**Finding the pressure that gives Al2CoRu (P4/mmm) a wanted lattice parameter c**

For Al2CoRu (P4/mmm), we look for the pressure that brings the lattice parameter c to 5.805 Å, within 0.004 Å. Each setting is calculated with PET-OMat-S, using UPET. The calculations are limited to 0, 3, 6 and 9 GPa, and no other settings are possible.

A first calculation at 0 GPa gives 5.854 Å.

So far the result is too high. From physics we know that pressure usually shortens the lattice parameters. Following that, the next run is at 3 GPa, which gives 5.829 Å.

A linear estimate through the two latest runs points to about 5.9 GPa. Taking the nearest setting, 6 GPa, we obtain 5.805 Å.

This is within the tolerance, so the search stops here.